Find the pressure for which the volume per atom of MnCuB8 (C2/m) equals 7.551 Å³, within 0.020 Å³. The calculations use PBEsol and run in VASP 6.6.1. Only the following settings can be computed: 0, 1.5, 3 and 6 GPa.

Start with 0 GPa. The calculation returns 7.707 Å³.

We have a value that is too high. It is known that pressure lowers the volume per atom. This points to 1.5 GPa as the next setting. That run gives 7.655 Å³.

The direction was right. The step was too small. A run at 6 GPa gives 7.510 Å³.

The target falls between the values at 1.5 GPa and 6 GPa. The next setting, 3 GPa, lies between them. It gives 7.605 Å³.

The search ends without a match. The results for 3 GPa and 6 GPa lie on either side of 7.551 Å³. Both miss the tolerance. We report 6 GPa, which comes closest with 7.510 Å³. Drawing a straight line between the two results gives about 4.7 GPa for the target.